The question considered is which pressure brings the lattice parameter a of MgAgAuSn (F-43m) to 6.747 Å, with a tolerance of 0.006 Å. It is answered by rev-vdW-DF2 calculations in VASP 6.6.1. Calculations are available only at the following settings: 0, 1.5, 3 and 4.5 GPa.

At 0 GPa, the initial calculation yields 6.785 Å. As pressure usually shortens the lattice parameters, and the value obtained so far was too high, the search continued with 3 GPa. The result was 6.705 Å. On a straight line through the last two results, the target lies at approximately 1.4 GPa. At 1.5 GPa, the closest available setting, the value is 6.743 Å. With this result the target of 6.747 Å is met within the tolerance, and the search ends.